Calculations with CHGNet 0.3.0+D3(BJ) in the chgnet package are used to search 11 crystals of three elements. The target is a density of 6.5 g/cm³, with a tolerance of 0.2 g/cm³. One candidate is calculated at a time. For every candidate, the mean atomic mass is already known. The table lists it.

```
candidate	structure	mean atomic mass (u)
K2BrCl	R-3m	48.4
ScAl3O6	Cm	22.2
ZrBrN	Pmmn	61.7
ZnCoTe2	P-4m2	94.9
Ce2SnO6	P-3m1	55.0
W2Se3S	Cm	106.1
SiGeO4	P6_3	27.5
Cd2SeS	R3m	84.0
KCdF3	cubic perovskite	41.7
Zr3HfO8	Amm2	48.3
Zn2SeS	P3m1	60.4
```

The choice is guided by a trend. For crystals of three elements, those with a higher mean atomic mass mostly show a higher density.

1. The starting candidate is KCdF3. The value obtained is 4.0 g/cm³.
2. This is too low. The next candidate should have a higher mean atomic mass. We take ZrBrN, with a mean atomic mass of 61.7 u. It gives 4.8 g/cm³.
3. On a linear estimate, the target corresponds to a mean atomic mass of about 104.2 u. The nearest remaining candidate is W2Se3S, with a mean atomic mass of 106.1 u. It yields 9.1 g/cm³.
4. A linear estimate from the last two results points to a mean atomic mass near 79.3 u. The closest candidate left is Cd2SeS, with 84.0 u. Its value is 5.2 g/cm³.
5. A straight line through the two latest results suggests a mean atomic mass of about 91.4 u. Since ZnCoTe2 lies nearest, at 94.9 u, it is calculated next. The value is 6.4 g/cm³.

This crystal meets the requirement, and the search ends.